### Picking a crystal by band gap among crystals that contain cadmium

Task: among 13 crystals that contain cadmium, find one with a band gap of 1.0 eV, within 0.1 eV. Each candidate is calculated separately with rSCAN in VASP. Structures were not relaxed with the method used here but earlier, with r2SCAN.

Known in advance is the mean atomic mass of each candidate, as listed here:

<table>
<tr><th>candidate</th><th>mean atomic mass (u)</th></tr>
<tr><td>CdAs2 (I4_122)</td><td>87.42</td></tr>
<tr><td>CdPb5Te6 (C2/m)</td><td>159.50</td></tr>
<tr><td>BeCd4Te3Se2 (Cm)</td><td>99.94</td></tr>
<tr><td>Mg3Zn2Cd3Te8 (Pm)</td><td>97.61</td></tr>
<tr><td>La2CdNiO6 (R-3)</td><td>54.49</td></tr>
<tr><td>ZnCdGe4O10 (Amm2)</td><td>39.27</td></tr>
<tr><td>Cd2HgTe2Se (Imm2)</td><td>126.60</td></tr>
<tr><td>Sc4ZnCdO8 (F-43m)</td><td>34.69</td></tr>
<tr><td>Cs4CdNi3F12 (R-3m)</td><td>52.41</td></tr>
<tr><td>Mg2ZnCdO4 (P3m1)</td><td>36.30</td></tr>
<tr><td>MgZn6CdO8 (Pm)</td><td>41.06</td></tr>
<tr><td>Cd4HgTe2Se3 (Cm)</td><td>114.23</td></tr>
<tr><td>Cd3P2 (Pn-3m)</td><td>79.84</td></tr>
</table>

Earlier results for crystals that contain cadmium show that those with a higher mean atomic mass mostly have a smaller band gap, and this guides the choice.

The first candidate is Sc4ZnCdO8, with a band gap of 3.6 eV. That is too high, so the next candidate should have a higher mean atomic mass: Cd4HgTe2Se3, with 114.23 u. It gives 0.5 eV. Taking a straight line through the last two points, the target falls at a mean atomic mass of about 101.40 u. Nearest among the rest is BeCd4Te3Se2 at 99.94 u, giving 1.0 eV. This crystal matches the target of 1.0 eV within the tolerance, so it is the one we were looking for.